Which of 15 films that contain palladium has a work function of 4.51 eV, within 0.05 eV? To find out, we calculate the work function with r2SCAN in VASP 6.6.1, one candidate at a time.

The table below collects the mean nearest-neighbour distance of each candidate, taken from earlier calculations.

| candidate | crystal structure | film | mean nearest-neighbour distance (Å) |
|---|---|---|---|
| Pd4S(100) | P-42_1c | 10.2 Å | 2.309 |
| Pd2SiGe(010) | Pmc2_1 | 6.2 Å | 2.433 |
| Lu2Pd2Pb(100) | P4/mbm | 7.7 Å | 2.839 |
| LiMgPdSn(110) | F-43m | 9.1 Å | 2.716 |
| CaPd2Ge2(100) | I4/mmm | 8.5 Å | 2.584 |
| Pd6Si2Ge(10-10) | P-62m | 17.0 Å | 2.431 |
| PdGe(010) | Pnma | 7.0 Å | 2.458 |
| LiPd2Sn(110) | Heusler | 6.6 Å | 2.631 |
| PdSn4(110) | Ccce | 11.2 Å | 2.722 |
| NiPdSiGe(100) | Pmn2_1 | 5.0 Å | 2.318 |
| Ag3Pd(11-20) | P-6m2 | 5.6 Å | 2.746 |
| PdF2(001) | rutile | 6.9 Å | 1.999 |
| PdSnS(010) | Pca2_1 | 6.1 Å | 2.429 |
| Pd3Sn(111) | Cu3Au type | 9.2 Å | 2.794 |
| NiPdGe2(010) | Pmc2_1 | 18.0 Å | 2.397 |

For films that contain palladium, earlier results show that mean nearest-neighbour distance and work function tend to move in opposite directions: a larger mean nearest-neighbour distance mostly means a smaller work function. We use this to pick the next candidate.

First up is CaPd2Ge2(100), and its work function is 4.09 eV. The value lies below the target. A crystal with a smaller mean nearest-neighbour distance should help, so NiPdGe2(010) (2.397 Å) is next, giving 4.25 eV. A straight line through the last two results puts the target at a mean nearest-neighbour distance of about 2.093 Å. Of the crystals left, PdF2(001) comes closest, at 1.999 Å, and it gives 5.34 eV. A linear estimate from the last two results points to a mean nearest-neighbour distance near 2.302 Å. Of those still untested, Pd4S(100) is closest at 2.309 Å, and it comes out at 4.80 eV. That is too high, so the next pick has a larger mean nearest-neighbour distance: NiPdSiGe(100), at 2.318 Å. It gives 4.52 eV. So this is the crystal we set out to find, and it took five runs to get there.